Finding the biaxial strain in the (001) plane that gives TiPtSi (Pnma) its wanted volume per atom

For TiPtSi (Pnma), we search for the biaxial strain in the (001) plane that yields a volume per atom of 13.80 Å³ within 0.04 Å³, running PBEsol calculations in the unnamed code. Only the settings -4.5, -3, -1.5 and 0 % enter the calculations, so the answer must come from among them.

We begin at 0 % and obtain 14.54 Å³.

The search now has a value that is too high. Because stretching a crystal usually gives it more volume, it turns to −1.5 %, and this run produces 14.27 Å³.

From the last two runs, a linear estimate gives about −4.1 %. The nearest setting we can use is −4.5 %, which yields 13.77 Å³.

This is within the tolerance of the target value, so the search ends.